Adjusting the pressure to set the density of SrHfO3 (cubic perovskite)

For SrHfO3 (cubic perovskite), we searched for the pressure yielding a density of 7.54 g/cm³ within 0.02 g/cm³, with each run calculated at the PBE level in VASP. Runs can be carried out only at 0, 3, 6 and 9 GPa, with no intermediate settings.

Starting at 0 GPa, we obtain 7.36 g/cm³.

So far the value is too low. It is known that pressure raises the density, and the search therefore continues with 3 GPa, for which we obtain 7.49 g/cm³.

The value approaches the target but does not yet reach it. Going further, to 6 GPa, gives 7.61 g/cm³.

The target of 7.54 g/cm³ lies between the results for the neighbouring settings 3 GPa and 6 GPa, but neither result is within the tolerance. The closer of the two is 3 GPa, with 7.49 g/cm³, and a straight line between the two results reaches the target at about 4.2 GPa.